# Finding the right effective electron mass among crystals of space group R3m

The task: among 9 crystals of space group R3m, find one whose effective electron mass is 0.055 mₑ, within 0.010 mₑ. We run optB86b-vdW in VASP for one crystal at a time. We already know the band gap of each candidate from earlier calculations:

```
candidate   band gap (eV)
Al2TeSe             0.898
ZnSnS2              0.925
MoTeSe              0.688
GaBSbAs             0.672
MgScGaO4            3.226
ZnSnSe2             0.563
Mg2Hg3SeS4          0.332
GeSnP2              0.373
Ga2TeSe             0.382
```

Earlier results for crystals of space group R3m show that those with a larger band gap mostly have a larger effective electron mass. We use this to guide the choice.

The first candidate is MgScGaO4. Its effective electron mass comes out as 0.426 mₑ.

We are above the target. So we look for a smaller band gap. ZnSnS2, at 0.925 eV, gives 0.431 mₑ.

The result for ZnSnS2 moved away from the target. That goes against the rule of thumb. So the band gap is not all that counts. The search goes on. We are above the target. So we look for a smaller band gap. Mg2Hg3SeS4, at 0.332 eV, gives 0.058 mₑ.

So the search ends here, after three runs. This is the crystal we wanted.